Among 10 crystals that contain aluminium, we look for one with a density of 4.447 g/cm³, within 0.100 g/cm³, calculating the density with PBE in GPAW 26.7.0 for one candidate at a time.

The table below gives the mean atomic mass of each candidate, which is known beforehand.

| candidate | mean atomic mass (u) |
|---|---|
| AlCu (P4/nmm) | 45.26 |
| ScAl3C3 (P6_3/mmc) | 23.13 |
| Al2Cu (CdI2 type) | 39.17 |
| AlNi (NiAs type) | 42.84 |
| Li2AlGaGe2 (F-43m) | 42.64 |
| AlGa2InAs4 (Cm) | 72.62 |
| GaAl3N4 (P3m1) | 25.84 |
| CrAl5CuW (P4/mmm) | 54.29 |
| AlAgPt2Mo12 (P2/m) | 104.78 |
| AlP (WC type) | 28.98 |

Earlier work on crystals that contain aluminium shows that their mean atomic mass and density mostly rise together: a higher mean atomic mass tends to mean a higher density. This informs our choice. The search starts with AlAgPt2Mo12, which gives 11.094 g/cm³. The result exceeds the target, which points to a lower mean atomic mass. We therefore take Al2Cu (39.17 u) and obtain 4.389 g/cm³. This is within the tolerance of the target value, so this crystal is the one we were looking for, found after two runs.